Find, with PET-OMAD-S in UPET, the pressure that gives AlAg (Cmmm) a lattice parameter c of 4.54 Å within 0.01 Å. The available settings are 0, 2.5, 5 and 10 GPa, and no others.

A first run at 0 GPa yields 4.57 Å. Pressure usually shortens the lattice parameters. With the value too high, the search moves to 2.5 GPa, which gives 4.54 Å. The result is close enough to 4.54 Å, so the search is complete after two runs.